### Setting biaxial strain in the (001) plane so that Al2In5N7 (C2) has the wanted in-plane stress

PBEsol calculations in VASP are used to find the biaxial strain in the (001) plane at which Al2In5N7 (C2) has an in-plane stress of -1.6 GPa, to within 0.4 GPa. Calculations can be done at -1.6, -0.8, +0.8 and +1.6 % only.

At -1.6 % the calculation gives -3.7 GPa. The last result is too low, and more stretching needs more tensile stress. The next run therefore uses -0.8 % and gives -1.8 GPa. That is near enough to -1.6 GPa, so the search ends after two runs.